Calculations at the PBEsol level with GPAW were used to find the pressure for which the lattice parameter c of TiWC (P3m1) equals 4.777 Å to within 0.003 Å. No runs are possible at settings other than 0, 2.5, 5 and 10 GPa.

The search was started at 0 GPa, where 4.793 Å was found. The value obtained so far was too high. Since pressure usually shortens the lattice parameters, the search moved to 2.5 GPa, which gave 4.778 Å. Agreement within the tolerance was thereby reached after two runs, and the search was ended.